Calculations with PBEsol in Quantum ESPRESSO 7.5 are run on one candidate at a time to find which of 13 crystals that contain zirconium has a formation energy of -0.9228 eV/atom, within 0.0700 eV/atom. The following table lists the candidates together with their mean nearest-neighbour distance, which earlier calculations had already provided.

\begin{tabular}{lrr}
\hline
candidate & structure & mean nearest-neighbour distance (Å) \\
\hline
Sr2ZrHfO6 & P4/mmm & 2.23 \\
Zr2TiN & P6\_3/mmc & 2.45 \\
ZrTiPb2O6 & P4/mcc & 2.12 \\
Zr2WMo3N6 & P3m1 & 2.18 \\
ZrHf2C2N & P-3m1 & 2.28 \\
ZrTiV4Si12 & P2 & 2.49 \\
ScZrIr4 & F-43m & 2.74 \\
Zr3HfNbN5 & Imm2 & 2.24 \\
ZrTaPb2O6 & P4/mmm & 2.19 \\
ZrWMoO8 & Cm & 1.80 \\
ZrNbMoN3 & P2\_1/m & 2.17 \\
ZrHfS4 & P2\_1/c & 2.50 \\
ZrV2 & cubic Laves & 2.71 \\
\hline
\end{tabular}

Among crystals that contain zirconium, earlier results indicate that a larger mean nearest-neighbour distance mostly goes with a higher formation energy, so the search was steered by the mean nearest-neighbour distance of each candidate.

A first calculation, for Sr2ZrHfO6, returns -3.3904 eV/atom. Since the value lies below the target, the search moves to a larger mean nearest-neighbour distance and takes ScZrIr4 (2.74 Å), which yields -0.7014 eV/atom. From a straight line through the previous two points, the target should correspond to a mean nearest-neighbour distance of about 2.70 Å. The candidate nearest to this is ZrV2, with 2.71 Å, which gives 0.0423 eV/atom. Contrary to the rule of thumb, ZrV2 took the value further from the target. The mean nearest-neighbour distance evidently does not decide the outcome by itself, and the search goes on. To bring the value down, the search turns to Zr2TiN, which has a smaller mean nearest-neighbour distance of 2.45 Å. Its result is -0.9237 eV/atom. This crystal is the one that was looked for, and the search stopped here.